In this exercise, the share of Ga replaced by Al is varied until the volume per atom of GaBP2 (R3m) lies within 0.008 Å³ of 15.565 Å³. The volume per atom is calculated with PET-MAD-S 1.6+D3(BJ) in UPET. Runs can only be set up at the following settings: 0, 33.3, 66.7 and 100 %.

At 0 %, the first run gives 15.506 Å³. Since the starting setting was an extreme one and its result came out too low, the search can only move in one direction. Trying 66.7 % gives 15.621 Å³. Drawing a straight line through the last two results gives an estimate of about 34 %. We run at 33.3 %, the nearest available setting, and get 15.563 Å³. That is close enough to 15.565 Å³ to lie within the tolerance, so the search stops after three runs.

Below, each run appears in the order it was made.

\begin{tabular}{lr}
\hline
share replaced (\%) & volume per atom (Å³) \\
\hline
0 & 15.506 \\
66.7 & 15.621 \\
33.3 & 15.563 \\
\hline
\end{tabular}